Let me now determine at which pressure the lattice parameter a of GaInO3 (C2/m) equals 11.0007 Å to within 0.0100 Å. I calculate it with PET-OMAD-S, running UPET 0.3.1. Runs are possible at 0, 2, 4, 6 and 8 GPa, and at no other settings.

At 4 GPa I obtain 11.1409 Å. Since the value is too high and pressure usually shortens the lattice parameters, I shift to 6 GPa. The result there is 11.0767 Å. From a straight line through the two latest points I estimate about 8.4 GPa. So I run at 8 GPa, the nearest setting available, and find 11.0072 Å. The result lies within the tolerance of the target, so I am done after three runs.